The question is which of 11 crystals of space group P-62m that contain germanium has a volume per atom of 15.897 Å³, to within 0.090 Å³. The volume per atom is calculated for one candidate at a time with SevenNet at the SevenNet-l3i5 level. The mean atomic mass is already known for every candidate and is listed in the following table.

| candidate | mean atomic mass (u) |
|---|---|
| PdIrGe | 123.76 |
| NiPdGe | 79.25 |
| CoPdGe | 79.33 |
| MnRhGe | 76.83 |
| Pt2Ge | 154.26 |
| Nb3Co3SiGe2 | 69.87 |
| Ti3Co3Si2Ge | 49.91 |
| PdPtGe | 124.71 |
| Ta3Co3SiGe2 | 99.22 |
| Pd6SiGe2 | 90.21 |
| HfRhGe | 118.01 |

The choice is guided by earlier results for crystals of space group P-62m that contain germanium, in which the volume per atom is mostly larger where the mean atomic mass is higher. The calculation for Nb3Co3SiGe2, the first candidate, yields 14.092 Å³. The value lies below the target, and PdIrGe, whose mean atomic mass of 123.76 u is higher, is tried next. The result is 15.433 Å³. A linear estimate places the target at a mean atomic mass of about 142.41 u, and the remaining candidate nearest to it is Pt2Ge, whose mean atomic mass is 154.26 u. Its result is 15.914 Å³. As the value lies within the tolerance of the target, this crystal is the one sought, found after three runs.